## Adjusting biaxial strain in the (001) plane to set the electronic permittivity of Y2C3N6 (C2/m)

Target: an electronic permittivity of 4.34 (tolerance 0.01) for Y2C3N6 (C2/m), adjusted through the biaxial strain in the (001) plane. Method: N12, VASP 6.6.1. The structures used in these calculations had previously been relaxed with r2SCAN. Calculations are available only at -2.4, -1.2, 0, +1.2 and +2.4 %.

The search starts at 0 %, with a result of 4.39. As the value is above the target and its dependence on the setting is not yet known, a further run was made at -1.2 %, yielding 4.45.

The last two results, connected by a straight line, meet the target at about +1.0 %. At +1.2 %, the closest available setting, the result is 4.34. This meets the target within the tolerance, so the search terminates.